Here we ask which of 8 sheets that contain sulfur comes within 0.05 eV of an electron affinity of 3.87 eV. Calculations with optB88-vdW in SIESTA are run for one candidate after another. The atomic positions and cell shapes were relaxed in advance, using PBE+D3(BJ).

For each candidate, the band gap is already known from earlier calculations. The values are collected in the following table.

```json
[
  {"candidate": "SnP2S6", "form": "2 layers", "band gap (eV)": 1.159},
  {"candidate": "HfS3", "form": "2 layers", "band gap (eV)": 1.037},
  {"candidate": "ZrSnS4", "form": "single layer", "band gap (eV)": 0.176},
  {"candidate": "MoSeS", "form": "single layer", "band gap (eV)": 1.605},
  {"candidate": "GaS", "form": "2 layers", "band gap (eV)": 2.176},
  {"candidate": "SnS2", "form": "single layer", "band gap (eV)": 1.491},
  {"candidate": "Zr3HfS8", "form": "single layer", "band gap (eV)": 1.055},
  {"candidate": "WMo2S6", "form": "single layer", "band gap (eV)": 1.717}
]
```

When choosing among sheets that contain sulfur, it helps that a larger band gap has mostly gone with a smaller electron affinity in earlier results for such crystals. We let this guide the search.

First up is MoSeS. Its electron affinity is 4.19 eV.

The value lies above the target, so we turn to WMo2S6, whose band gap of 1.717 eV is larger. It comes out at 4.42 eV.

With WMo2S6 we ended up further from the target, contrary to the rule of thumb. Clearly band gap does not decide everything, and we continue. We are too high, which points to a crystal with a larger band gap. With 2.176 eV, GaS fits, and it gives 3.89 eV.

With that, this crystal meets the target of 3.87 eV, and no further candidates need checking.